# Candidate search for a given density among crystals of space group R3m

Target: a density of 8.36 g/cm³, within 0.20 g/cm³, among 14 crystals of space group R3m. Candidates are calculated one at a time with PBE in SIESTA. The table lists the mean atomic mass of each candidate, known beforehand.

```json
[
  {"candidate": "Hf2NbN2", "mean atomic mass (u)": 95.6},
  {"candidate": "Li4MgRh2Pb", "mean atomic mass (u)": 58.1},
  {"candidate": "NaCuBrCl", "mean atomic mass (u)": 50.5},
  {"candidate": "SiGeSn2", "mean atomic mass (u)": 84.5},
  {"candidate": "InBN2", "mean atomic mass (u)": 38.4},
  {"candidate": "Al3Ga4As4P3", "mean atomic mass (u)": 53.7},
  {"candidate": "Mg4ZnTe3S2", "mean atomic mass (u)": 61.0},
  {"candidate": "AlGaPN", "mean atomic mass (u)": 35.4},
  {"candidate": "CaMg2P2O8", "mean atomic mass (u)": 21.4},
  {"candidate": "ZnHg4Te3S2", "mean atomic mass (u)": 131.5},
  {"candidate": "Zn2AuPdGe2", "mean atomic mass (u)": 96.6},
  {"candidate": "NiAgAsI", "mean atomic mass (u)": 92.1},
  {"candidate": "InB3Sb2P2", "mean atomic mass (u)": 56.6},
  {"candidate": "GaBSbN", "mean atomic mass (u)": 54.1}
]
```

The choice relies on earlier results for crystals of space group R3m: where the mean atomic mass is higher, the density is mostly higher.

The first candidate is GaBSbN, with a density of 5.69 g/cm³.

Below target. NiAgAsI, whose mean atomic mass is higher at 92.1 u, gives 6.86 g/cm³.

That is too low. Next comes a crystal with a higher mean atomic mass: Zn2AuPdGe2, at 96.6 u. It gives 8.50 g/cm³.

With a target of 8.36 g/cm³, this crystal meets the criterion, and no further crystals are needed.